I looked for the biaxial strain in the (001) plane that brings the density of Ni3Cu3Sn2 (Amm2) to 9.60 g/cm³, within 0.02 g/cm³, using PBEsol in VASP and trying one setting after another. Bear in mind that the calculations can be set up at 0, +1.2, +2.4 and +3.6 % and at no other settings.

My starting point was +2.4 %, and the result there was 9.37 g/cm³. Since the value was too low and stretching a crystal usually lowers its density, the sensible next step was 0 %. It gave 9.60 g/cm³. Since this lies within the tolerance, the search was complete after two runs.